# Finding a crystal with a given density among crystals of three elements

The question is which of 13 crystals of three elements has a density of 6.1 g/cm³, within 0.2 g/cm³. The density is calculated for one candidate at a time, with PET-OMat-S in UPET 0.3.1.

For every candidate, the mean atomic mass is known beforehand. The following table gives it.

| candidate | structure | mean atomic mass (u) |
|---|---|---|
| B4SbP3 | P-43m | 32 |
| Cu2SnBi | P-6m2 | 114 |
| Zr2WSi2 | P4/mbm | 84 |
| Ti3GeO8 | P2/m | 29 |
| WMoO6 | P-1 | 47 |
| Na2MnCl4 | Pbam | 35 |
| Ta2CrC2 | R-3m | 88 |
| Ti7C3N4 | I4mm | 31 |
| In2TeC | R3m | 92 |
| SrCuSb | P6_3/mmc | 91 |
| LiVS2 | P-3m1 | 31 |
| In6AsP5 | P3m1 | 77 |
| Sn4Te3S | Pm-3m | 111 |

Earlier results for crystals of three elements help here. In them, mean atomic mass and density mostly increase together. The choice of candidate follows from this.

The first candidate is In6AsP5. Its density comes out at 4.7 g/cm³. The value lies below the target. So the next candidate should have a higher mean atomic mass. We take In2TeC, whose mean atomic mass is 92 u. The result is 6.0 g/cm³. The result lies within the tolerance. So this is the crystal sought.